This search concerns GaS (P-6m2). We want the biaxial strain in the (0001) plane at which its volume per atom is 22.13 Å³, within 0.07 Å³. All runs use r2SCAN+D3(BJ) in GPAW. Only the settings -1.5, 0, +1.5 and +3 % can be used for the runs.

The search starts at 0 %, with a result of 21.64 Å³.
With +1.5 % we get 22.09 Å³. We chose this setting because the last value was too low and stretching a crystal usually gives it more volume.
This is within the tolerance, so the search ends.